# Finding the strain along [001] under uniaxial stress that gives BeGeP2 (I-42d) a chosen density

Question: at which strain along [001] under uniaxial stress does the density of BeGeP2 (I-42d) reach 3.385 g/cm³, within 0.005 g/cm³? Calculations with PET-OMat-S in UPET 0.3.1 answer it. Runs are possible only at the following settings: -3, -1.5, 0, +1.5 and +3 %.

At -3 % the first run gives 3.407 g/cm³.

The result so far is too high. As stretching a crystal usually lowers its density, the search moves to -1.5 %, which yields 3.384 g/cm³.

This lies within the tolerance of the target, so no further run is needed. Total: two runs.